Calculations with r2SCAN+D3(BJ) in VASP are used to find at which biaxial strain in the (0001) plane the density of TiMoS4 (P-6m2) equals 4.124 g/cm³, within 0.020 g/cm³. Calculations are available only at -3, -1.5, 0, +1.5 and +3 %.

The calculation at 0 %, the first in the series, gives 4.086 g/cm³. So far the value is too low. It is known that stretching a crystal usually lowers its density, and this points to -3 % as the next setting. The calculation there gives 4.292 g/cm³. The target lies between the results at -3 % and 0 %, so the next run is at -1.5 %, between the two. It gives 4.187 g/cm³. The settings -1.5 % and 0 % are neighbours, and the target of 4.124 g/cm³ lies between their results, yet neither result falls within the tolerance. The closer of the two is 0 %, with 4.086 g/cm³. A straight line between the two results would reach the target at about -0.6 %.